The aim here is to find the biaxial strain in the (11-20) plane at which BaPt5 (P6/mmm) has a density of 15.80 g/cm³, within 0.01 g/cm³. The density was calculated with PET-MAD-S 1.6 in UPET. Only the settings -0.5, 0, +0.5 and +1 % are accessible in these calculations.

The search begins at 0 %, with a result of 15.95 g/cm³.

At this point the value is too high. It is known that stretching a crystal usually lowers its density. Following this, we chose +0.5 %, which gives 15.88 g/cm³.

A straight line through the last two runs reaches the target at about +1.07 %. The nearest available setting is +1 %, which gives 15.80 g/cm³.

With this, the target of 15.80 g/cm³ is met within the tolerance, and the search is finished after three runs.